Sought is the one among 12 crystals that contain vanadium whose volume per atom equals 10.3 Å³ within 0.3 Å³. Each candidate is calculated in turn with AM05 using SIESTA.

Known values of mean atomic mass for all candidates:

| candidate | mean atomic mass (u) |
|---|---|
| ZrTiVSi3 (Amm2) | 45.71 |
| HfVSi2 (Pmn2_1) | 71.40 |
| VMoH (Cm) | 49.30 |
| HfTiV2Se8 (Cmm2) | 80.00 |
| HfTaVC3 (Imm2) | 74.40 |
| Zr2TiVSi4 (Pmm2) | 49.20 |
| V3SnO8 (Immm) | 33.29 |
| VMnP2 (Pmn2_1) | 41.96 |
| LiVO2 (R-3m) | 22.47 |
| TaV2 (cubic Laves) | 94.28 |
| VMoN2 (P4/mmm) | 43.73 |
| ZrVW2Si4 (Pm) | 77.77 |

Since earlier results for crystals that contain vanadium show a larger volume per atom mostly where the mean atomic mass is higher, the candidates are chosen with this in mind. First comes HfVSi2, whose volume per atom comes out as 14.7 Å³. This is too high, so a crystal with a lower mean atomic mass comes next: ZrTiVSi3, whose mean atomic mass is 45.71 u. It gives 15.1 Å³. For ZrTiVSi3, the value moved the wrong way despite the mean atomic mass, which shows that the mean atomic mass does not decide everything. The search continues from here. The next candidate, LiVO2, has a lower mean atomic mass (22.47 u), as the last result was too high. It gives 8.3 Å³. From a linear estimate through the last two results, the target lies near a mean atomic mass of 29.31 u. The closest remaining candidate is V3SnO8, at 33.29 u, which gives 10.4 Å³. That is close enough to 10.3 Å³, so the search stops after four runs.